Our aim was to find a candidate among 10 crystals that contain sulfur with a band gap within 0.1 eV of 1.8 eV. The calculations were done one crystal at a time in VASP 6.6.1 with PBEsol. The structures we used were relaxed beforehand with a different method, r2SCAN.

For every candidate the mean atomic mass is already known, and we list it here.

| candidate | mean atomic mass (u) |
|---|---|
| GaIn2S3 (Immm) | 65.92 |
| Hg3Pb3Se4S2 (P4mm) | 133.61 |
| Cd3Se2S (I-4m2) | 87.87 |
| Mg3Zn2Cd3S8 (Pm) | 49.84 |
| Rb2MnS2 (Ibam) | 58.00 |
| Rb2TaAgS4 (Fddd) | 73.50 |
| KOs2S6 (Fd-3m) | 67.99 |
| LaZnSbS (P4/nmm) | 89.53 |
| ZrWSn2Se4S4 (P2) | 79.72 |
| Zn5HgSe2S4 (Cm) | 67.81 |

For crystals that contain sulfur, a higher mean atomic mass usually goes along with a smaller band gap, based on earlier results. This helped us choose the next candidate.

We started with ZrWSn2Se4S4, which gives 0.0 eV. The result is too low. Mg3Zn2Cd3S8, with a mean atomic mass of 49.84 u, is a candidate with a lower mean atomic mass, and it gives 1.8 eV. This matches 1.8 eV within the tolerance, so the search is over.